Calculations with PBE in the unnamed code are used to find out at which share of Al replaced by Ge the maximum gap near the Fermi level of Al2O3 (C2/m) equals 2.188 eV, within 0.080 eV. Only the following settings are available for runs: 0, 8.33, 12.5 and 25 %.

The first run, at 8.33 %, gives 2.382 eV. Too high, but a single point says nothing about the slope. We therefore run at 12.5 %, which gives 2.173 eV. Since this is within the tolerance, the search is finished after two runs.